# Data on Pt3Te2 (single layer): biaxial strain in its plane and the resulting film height

At which biaxial strain in its plane does the film height of Pt3Te2 (single layer) come to 5.12 Å, within 0.01 Å? Calculations with PBE in VASP are used to answer this. Calculations are available only at the following settings: -2, -1, 0, +1 and +2 %.

The first run, at 0 %, gives 5.18 Å. The value is too high. As a single run gives no direction, a second is made at -1 %, giving 5.22 Å.

The step went the wrong way. A run on the other side, at +1 %, yields 5.15 Å. The last two runs, joined by a straight line, point to about +1.9 %. The nearest setting that can be used is +2 %, giving 5.12 Å. This is within the tolerance, and the search ends after four runs.